Calculations with PBE+D3(BJ), run in VASP, are used to find the biaxial strain in the (010) plane at which WMo3S8 (Imm2) has a mean nearest-neighbour distance of 2.386 Å to within 0.001 Å. Calculations are restricted to -2.25, -1.5, -0.75 and 0 %, with no values in between.

Starting at 0 % gives 2.400 Å. -1.5 % is chosen next because the value is too high and stretching a crystal usually moves its atoms apart. It gives 2.391 Å. Drawing a straight line through the last two results gives about -2.33 %, so the next run is at -2.25 %, the nearest setting. It gives 2.386 Å. That meets the target of 2.386 Å within the tolerance, and the search stops after three runs.